**A target volume per atom among crystals that contain chlorine**

To find which of 15 crystals that contain chlorine reaches a volume per atom of 13.51 Å³ within 0.80 Å³, the candidates are calculated one by one with PBEsol in VASP.

Listed below is the mean atomic mass of each candidate, which is already known.

```
candidate       structure  mean atomic mass (u)
Rb2BrClO6              Cm                    38
BaCl2            fluorite                    69
AgH2ClO              Cmcm                    32
Cs4SnPbCl12        P4/mmm                    71
Cs2SnPbCl6         P4/mmm                    80
Cs2CdCl4           I4/mmm                    74
Mn2NCl                 Cm                    40
Sc2CuAgCl8            P-4                    45
KNaCl2               Cmcm                    33
LiVCl4             I4_1md                    33
Y3Si2Cl             P-3m1                    60
Cs4NaLiSb2Cl12     I4/mmm                    62
Cs2SnBr5Cl           I4mm                    91
K2AuCl3             P-3m1                    64
Rb2PdCl4           P4/mmm                    60
```

Earlier results for crystals that contain chlorine show that those with a higher mean atomic mass mostly have a larger volume per atom. This guides the choice among the candidates.

1. First, Cs2SnBr5Cl is calculated, giving a volume per atom of 34.46 Å³.
2. The result is too high, so the next candidate should have a lower mean atomic mass: Rb2BrClO6, at 38 u, which gives 17.49 Å³.
3. Since the value is too high, a crystal with a lower mean atomic mass is chosen next. This is AgH2ClO, with 32 u, and it gives 13.19 Å³.

Since the result is close enough to the target of 13.51 Å³, this is the crystal sought, found after three runs.